I looked for a maximum zone-centre phonon frequency without LO shift of 309.84 cm⁻¹, within 8.00 cm⁻¹, among 12 crystals that contain selenium. Each candidate was calculated in turn, using PBE+D3(BJ) in VASP 6.6.1. The mean atomic mass is already known for every candidate. Here it is:

| candidate | mean atomic mass (u) |
|---|---|
| Al4TeSeS2 (P3m1) | 47 |
| Hf3SeS5 (R3) | 86 |
| In2SeS (P3m1) | 85 |
| W2Se3S (Pmn2_1) | 106 |
| MgIn2Se4 (I-42d) | 81 |
| Ga2In2SeS3 (P3m1) | 68 |
| GeSeS (P2_1/m) | 61 |
| Ga4TeSeS2 (P3m1) | 69 |
| Ga2In2TeSe3 (P3m1) | 92 |
| NbTeSe (P-3m1) | 100 |
| SnSeS (P3m1) | 77 |
| MgAl2Se2S2 (R-3m) | 43 |

Earlier results for crystals that contain selenium show that those with a higher mean atomic mass mostly have a lower maximum zone-centre phonon frequency without LO shift. I used that to pick the next candidate.

The first candidate was Ga2In2TeSe3. Its maximum zone-centre phonon frequency without LO shift came out at 256.77 cm⁻¹. The value was too low, so the next candidate needed a lower mean atomic mass. SnSeS has 77 u. Its result was 307.20 cm⁻¹. That matches 309.84 cm⁻¹ within the tolerance. This is the one. It took two runs.